Task: find the shear strain between [11-20] and [1-100] at which the band gap of SnS2 (CdI2 type) reached 1.68 eV, within 0.01 eV. Calculations were run with r2SCAN+D3(BJ) in GPAW. Runs were possible only at 0, +1.5, +3 and +4.5 %.

A first calculation at +3 % gave 1.60 eV. Too low. With only one point the direction was not known, so a second run followed at +4.5 %, giving 1.53 eV. From a straight line through the last two points, the target lay at about +1.3 %. At +1.5 %, the nearest available setting, the result was 1.68 eV. The search ended here, since the result was inside the tolerance. Total: three runs.